The exercise asked at which pressure the lattice parameter b of Ce4Cu2AuPd (Pmmm) reached 6.313 Å, within 0.009 Å. Calculations with PBE in VASP were used to answer it. The available settings were 0, 1, 2, 3 and 4 GPa, and no calculations were made between or beyond them.

We began at 2 GPa and obtained 6.356 Å.
Given a value that was too high, and given that pressure usually shortens the lattice parameters, the search moved to 4 GPa. The calculation returned 6.277 Å.
From the last two runs, a linear estimate put the target at about 3.1 GPa. The nearest setting we could use was 3 GPa. It gave 6.316 Å.
This was within the tolerance of the target, and the search ended after three runs.